Using PBE in the unnamed code, we searched for the shear strain ε_xz at which the energy above the undeformed crystal of WSi2 (I4/mmm) equalled 4.4 meV/atom within 0.3 meV/atom. The available settings were +0.29, +0.57, +0.86, +1.14 and +1.43 %, and no calculations were made between or beyond them.

The first run, at +1.43 %, gave 6.9 meV/atom. The result so far was too high. Since the energy rises as the crystal is deformed further, the next run used +0.86 %, which gave 2.5 meV/atom.

Since the results at +0.86 % and +1.43 % bracketed the target, we tried +1.14 %, which lies between them, and obtained 4.4 meV/atom. The result was close enough to 4.4 meV/atom, within the tolerance, and the search stopped here.